Selecting from crystals of three elements by bulk modulus

Which of 14 crystals of three elements has a bulk modulus of 252 GPa within 8 GPa? The bulk modulus is calculated with PET-OMat-S in UPET, one candidate at a time.

The volume per atom of each candidate, known from earlier calculations, is listed below.

```
candidate         structure  volume per atom (Å³)
Ca2CuGe                Amm2                  25.0
Hg2TeSe                P3m1                  33.9
GaFe2Co              P4/mmm                  12.0
Ga2In3P5                R3m                  24.2
Ta4P3C                Pm-3m                  15.0
MnAlCo2              P4/mmm                  11.5
CoNi4Si10              C2/m                  13.1
TaRuN                P4/nmm                  12.2
CrCoB8                 P2/m                   7.3
Ta4CN                P2_1/m                  13.7
ScGaAu               P6_3mc                  18.7
Cr2Fe2Ni               Fmm2                  11.3
CsSnF3     cubic perovskite                  22.2
CoCu3Ag                I4mm                  12.9
```

Among crystals of three elements, a larger volume per atom has mostly gone with a lower bulk modulus in earlier results. The choice is guided by this.

Ga2In3P5 comes first and gives 64 GPa. A smaller volume per atom should raise the result, so CrCoB8 (7.3 Å³) is calculated next, giving 251 GPa. It is thus the crystal sought, identified after two runs.